For Zr2SiGeO8 (R3m), we seek the pressure that yields a lattice parameter c of 28.952 Å to within 0.030 Å, by means of PET-OMat-S calculations in UPET. The settings considered here are limited to 0, 1.5, 3 and 6 GPa.

A first run is performed at 0 GPa and gives 29.247 Å. The result to date is too high. It is established that pressure usually shortens the lattice parameters, so the search continues with 1.5 GPa, for which a value of 29.104 Å is obtained.

The last two runs, joined by a straight line, indicate a setting of about 3.1 GPa. The nearest available choice is 3 GPa, returning 28.971 Å. The target is reproduced within the tolerance, and the search terminates at this point.